**Finding a crystal of chosen effective hole mass among crystals that contain zirconium**

Among 15 crystals that contain zirconium, the task is to find a crystal whose effective hole mass is 0.37 mₑ to within 0.09 mₑ. The effective hole mass is calculated with r2SCAN, in the unnamed code, candidate by candidate. The table sets out the band gap of every candidate, as known from earlier calculations.

```
candidate,band gap (eV)
SrZrAg2S4 (Cmm2),1.1
Zr2TiZn3N6 (P31m),2.0
ZrTiZn2O6 (R3),3.5
ZrTiSe4 (Pmmn),0.3
SrCaZr2O6 (Cmmm),3.8
ZrSiGeSnO8 (P-1),3.2
ZrHf2SnSe8 (I-42m),0.8
Ca3ZrHf2N6 (C2/m),0.8
Zr2GeSnO8 (I-42m),3.2
ZrSi5C6 (P3m1),1.2
ZrGeO4 (I-4m2),3.7
Zr4HfO10 (R-3m),3.9
MgZr2PbS6 (Pmm2),1.8
ZrSn2Pb3O9 (Pmm2),2.5
ZrTiCo2As2 (P-4m2),1.2
```

Among crystals that contain zirconium, a larger band gap has mostly gone with a larger effective hole mass in earlier results. The choice follows this. Starting with SrZrAg2S4, the calculated effective hole mass is 0.80 mₑ. That is too high. The next candidate has a smaller band gap: Ca3ZrHf2N6 (0.8 eV), which gives 0.40 mₑ. The search ends with this crystal, which meets the target after two runs.